## Searching films with (110) faces for a given ionisation energy

The question is which of 12 films with (110) faces has an ionisation energy of 4.69 eV, within 0.09 eV. I calculated the ionisation energy with r2SCAN in VASP, one candidate at a time.

For each candidate, the band gap is already available from earlier calculations:

| candidate | crystal structure | film | band gap (eV) |
|---|---|---|---|
| MgTe(110) | rock salt | 12.5 Å | 1.0 |
| HgTe(110) | zinc blende | 6.9 Å | 1.0 |
| TlI(110) | CsCl type | 14.9 Å | 2.2 |
| CdSe(110) | zinc blende | 6.6 Å | 1.9 |
| TiCoBi(110) | half-Heusler | 10.5 Å | 0.3 |
| NaNO2(110) | Imm2 | 11.9 Å | 2.8 |
| GaSb(110) | zinc blende | 11.0 Å | 0.7 |
| InAgSe2(110) | I-42d | 10.7 Å | 1.3 |
| MgSe(110) | zinc blende | 8.4 Å | 3.4 |
| Na3BrCl2(110) | I4/mmm | 11.4 Å | 5.5 |
| InAgS2(110) | I-42d | 4.2 Å | 2.4 |
| Cs2PtF6(110) | Fm-3m | 9.5 Å | 2.9 |

Among films with (110) faces, the earlier data show band gap and ionisation energy mostly rising together: a larger band gap usually means a higher ionisation energy. The choice of candidates follows that.

1. CdSe(110) comes first, at 5.88 eV.
2. Since the result is above the target, I picked a crystal with a smaller band gap, TiCoBi(110) with 0.3 eV, and got 4.27 eV.
3. From the last two results, a linear estimate gives a band gap of about 0.7 eV. Of the remaining crystals, GaSb(110) is nearest with 0.7 eV. Its result is 4.70 eV.

This crystal fits 4.69 eV, which means the search is over after three runs.